Calculations with SevenNet-l3i5 in SevenNet serve to establish the biaxial strain in the (0001) plane at which BeTe (wurtzite) attains a density of 5.14 g/cm³, within 0.01 g/cm³. The available runs are restricted to the settings -3.6, -2.4, -1.2 and 0 %.

The search starts at 0 %, where the result is 4.95 g/cm³. The last value was too low. Because stretching a crystal usually lowers its density, the search continued at −2.4 %, where the value is 5.14 g/cm³. The result agrees with the target of 5.14 g/cm³ within the tolerance, so no further run is needed.